Among 9 crystals of two elements, we seek one with a density of 1.855 g/cm³, allowing a deviation of 0.300 g/cm³. Each candidate is calculated separately with LDA, using SIESTA. For every candidate, the mean atomic mass is known in advance and is listed in the following table.

| candidate | mean atomic mass (u) |
|---|---|
| TaTe2 (P6_3/mmc) | 145.4 |
| CoAs (NiAs type) | 66.9 |
| HgSe (I4/mmm) | 139.8 |
| TiC (WC type) | 29.9 |
| CoW (CsCl type) | 121.4 |
| VC (rock salt) | 31.5 |
| SiGe (P-6m2) | 50.4 |
| CsCl (CsCl type) | 84.2 |
| CaH2 (fluorite) | 14.0 |

Since earlier results for crystals of two elements show that those with a higher mean atomic mass mostly also have a higher density, the mean atomic mass served as a guide in choosing the next candidate.

1. The first candidate is CoW, which gives 15.895 g/cm³.
2. That result is too high, so the next candidate is a crystal with a lower mean atomic mass: CaH2, whose mean atomic mass is 14.0 u. It gives 1.874 g/cm³.

With this the search ended, since this crystal meets the target of 1.855 g/cm³, after two runs in total.